**Controlling the band gap of Ga2AsP (R3m) by biaxial strain in the (0001) plane**

The question is at which biaxial strain in the (0001) plane the band gap of Ga2AsP (R3m) reaches 2.06 eV, within 0.02 eV. Calculations with PBE0@PBE in GPAW answer it. Geometries come from a separate, earlier relaxation with PBEsol. Calculations are available only at -1, 0, +1 and +2 %, so the answer must be chosen from these settings.

A first calculation at +1 % yields 2.30 eV. The value is too high so far, and the direction of change is not yet known, so -1 % is tried next. The result is 2.51 eV. The change took the value further from the target, so the next setting, +2 %, lies on the other side. It yields 2.05 eV. The target of 2.06 eV is thereby reached within the tolerance, after three runs in total.

The table below lists all runs described above, in the order in which they were performed.

| strain (%) | band gap (eV) |
|---|---|
| 1 | 2.30 |
| -1 | 2.51 |
| 2 | 2.05 |